Locating a given elastic constant C11 among crystals of space group P4/mmm

A search was made among 14 crystals of space group P4/mmm for an elastic constant C11 of 141 GPa, within 10 GPa, with each candidate calculated in turn using PBEsol in Quantum ESPRESSO 7.5.

Values of the volume per atom for each candidate were available from earlier calculations and are listed in the following table.

```
candidate  volume per atom (Å³)
KLaTi2O6                  11.77
Sr2SbF                    28.54
GeSnTe2                   28.38
HfVGe2                    17.52
K2AlF5                    16.23
TiNbRu6                   14.02
ZnNi                      11.44
Mg2ZrTiO6                 12.26
SrCa2AsN                  22.44
Ga2CoRu                   12.43
AgMo3                     15.70
TaNbW2                    16.46
TaCo2Ir                   12.66
NbAlCo2                   12.41
```

In earlier results for crystals of space group P4/mmm, crystals whose volume per atom was larger mostly had a lower elastic constant C11. Candidates were chosen with this in mind.

Starting with NbAlCo2, the calculation gave 332 GPa.

The value lay above the target, so the search moved to a larger volume per atom. For SrCa2AsN, with 22.44 Å³, the calculation gave 141 GPa.

The value agreed with the target of 141 GPa, so this crystal was taken as the one sought.